The aim is to find the biaxial strain in the (100) plane at which the in-plane stress of Cu2AgSn (Amm2) reaches −1.467 GPa, within 0.200 GPa. Calculations with PET-MAD-S 1.6 in UPET are used to answer this. Calculations are available only at -1.5, -0.75, +0.75 and +1.5 %, so the question can be answered only for these settings.

The first run, at +1.5 %, gives 1.711 GPa. It is known that more stretching needs more tensile stress. With the current value too high, the search therefore continues at −0.75 %, where the result is −1.047 GPa. The last step moved in the right direction but not far enough. A run further on, at −1.5 %, gives −2.111 GPa. The target −1.467 GPa falls between the results for −1.5 % and −0.75 %, which are adjacent settings. Both miss the tolerance. Closest: −0.75 %, at −1.047 GPa. A straight line between the two results crosses the target near −1.05 %.

All calculations made in the course of the search appear in the following table, in chronological order.

```
strain (%)	in-plane stress (GPa)
1.5	1.711
-0.75	-1.047
-1.5	-2.111
```